Adjusting strain along [0001] under uniaxial stress to obtain a given volume per atom for HfMoN2 (P-6)

At which strain along [0001] under uniaxial stress does the volume per atom of HfMoN2 (P-6) come to 11.582 Å³, within 0.010 Å³? I settle this with PBEsol calculations in VASP 6.6.1. The set of settings I can compute is fixed to 0, +1, +2 and +3 %, and no other setting can be checked.

I start at 0 %. The result is 11.383 Å³. So far the value is too low. It is known that stretching a crystal usually gives it more volume. I therefore choose +2 % as the next setting and obtain 11.514 Å³. I estimate the target at about +3.0 % with a straight line through the previous two runs. Running at +3 %, the nearest setting, I obtain 11.579 Å³. That meets the target of 11.582 Å³ within the tolerance, and the search ends after three runs.

I list the complete sequence of runs below, in the order in which I performed them.

| strain (%) | volume per atom (Å³) |
|---|---|
| 0 | 11.383 |
| 2 | 11.514 |
| 3 | 11.579 |